This search looks among 10 crystals that contain phosphorus for one whose basal-plane lattice thermal conductivity at 300 K equals 50.28 W/(m K), within 2.00 W/(m K). Candidates are calculated one after the other with PBEsol in VASP.

For each candidate, the transverse speed of sound is already known from previous calculations and is listed below.

| candidate | structure | transverse speed of sound (km/s) |
|---|---|---|
| Ga3SbP2 | I-4m2 | 2.98 |
| CsCd4P3 | P4/mmm | 1.80 |
| CaZn2P2 | P-3m1 | 3.41 |
| Ga2InAsP2 | P3m1 | 2.93 |
| B3PN2 | I-4m2 | 8.72 |
| Al2GaP3 | I-4m2 | 4.04 |
| Al2InP3 | I-4m2 | 3.50 |
| AlBP2 | P3m1 | 5.22 |
| Ga3SbAsP | P3m1 | 2.70 |
| Al6P5N | P31m | 4.44 |

Among crystals that contain phosphorus, a higher transverse speed of sound has mostly gone with a higher basal-plane lattice thermal conductivity at 300 K in earlier results. This trend guides the choice of candidates.

1. For the first candidate, Ga3SbP2, the calculation gives 24.46 W/(m K).
2. Since the value is too low, a candidate with a higher transverse speed of sound is chosen next. This is Al2InP3, whose transverse speed of sound is 3.50 km/s, and its result is 33.45 W/(m K).
3. By a straight line through the two latest results, the target lies near a transverse speed of sound of 4.47 km/s. So next is Al6P5N, at 4.44 km/s: 43.48 W/(m K).
4. The last two results, joined by a straight line, meet the target at a transverse speed of sound of about 5.08 km/s. Of the remaining crystals, AlBP2 (5.22 km/s) is closest. It gives 58.80 W/(m K).

The search over four runs did not find the crystal it was looking for. Based on the guiding rule and the values obtained, its transverse speed of sound should lie between 4.44 km/s and 5.22 km/s. No untried candidate falls in this window. The value closest to the aim was 43.48 W/(m K), for Al6P5N.